Which of the crystals that contain cadmium comes closest to the wanted formation energy

The goal is a formation energy of -0.581 eV/atom, within 0.060 eV/atom, among 11 crystals that contain cadmium. The candidates are calculated one by one with PBEsol in Quantum ESPRESSO 7.5. We already have the mean atomic mass for all candidates, and it is listed here.

```
candidate	structure	mean atomic mass (u)
Mg2Zn4CdSnO8	P1	41.83
Mg3CdTe2S2	Cmm2	63.08
AlCd2Pd	Pm	89.56
Al2Cd4AgIr	R3m	100.46
MgCdO2	P-4m2	42.18
ZnCdSe2	P-4m2	83.93
Al4Cd2S7O	R3m	40.94
Cd7HgSe8	P3m1	101.20
CdSnH2O4	Pm	37.14
Mg3CdI2N2	Cmm2	58.39
LiCdCu2	P6_3/mmc	61.61
```

The choice is guided by a pattern seen in earlier results for crystals that contain cadmium: a higher mean atomic mass mostly comes with a higher formation energy.

Starting with CdSnH2O4, the formation energy is -1.366 eV/atom.

Below target. A candidate with a higher mean atomic mass is taken: LiCdCu2, mean atomic mass = 61.61 u, giving 0.000 eV/atom.

A linear estimate based on the last two results points to a mean atomic mass of about 51.20 u. Among the candidates still open, Mg3CdI2N2 (58.39 u) is nearest, giving -0.577 eV/atom.

That matches the target of -0.581 eV/atom closely enough, and this crystal is the one the search was after.